Which biaxial strain in the (100) plane gives GeSnS4 (I-4) the right mean nearest-neighbour distance

The question here is at which biaxial strain in the (100) plane the mean nearest-neighbour distance of GeSnS4 (I-4) reaches 2.255 Å, within 0.001 Å. We'll answer it with HSE06 calculations in the unnamed code. Keep in mind that the choices are 0, +1.5, +3 and +4.5 %. We can't do a run at any other setting.

Starting at 0 %, we get 2.252 Å.

The value so far is too low, and we know that stretching a crystal usually moves its atoms apart. That points us to +3 %, which gives 2.258 Å.

A straight line through the last two runs hits the target at about +1.5 %. The nearest setting we can use is +1.5 %, which gives 2.255 Å.

That's within the tolerance of the target, so we can stop here.